The minimum direct gap of GaN (zinc blende) depends on the pressure. Which pressure gives 1.673 eV, within 0.008 eV? PBE calculations in SIESTA are used to find out. Runs are available only at 0, 1.5, 3 and 4.5 GPa.

Starting at 0 GPa gives 1.551 eV.
Since the first value was too low and came from an end setting, the search can only move one way. It moves to 3 GPa, which gives 1.668 eV.
This is within the tolerance. The search ends.